It was to be determined at which pressure the volume per atom of Pd2Ru3Si3Ge2 (Cmmm) comes to 13.12 Å³ within 0.01 Å³. Calculations were performed with the unnamed plane-wave code at the PBEsol level. Calculations can be performed only at the following settings: 0, 1.5, 3 and 4.5 GPa.

At 0 GPa, a value of 13.38 Å³ was obtained in the first run. A value that is too high has been obtained up to this point. Since pressure lowers the volume per atom, the setting 3 GPa is selected next, and the result is 13.20 Å³. Drawing a straight line through the last two points yields about 4.3 GPa for the target. The next run was therefore performed at 4.5 GPa, giving 13.12 Å³. The tolerance is met, and the search is concluded with three runs in total.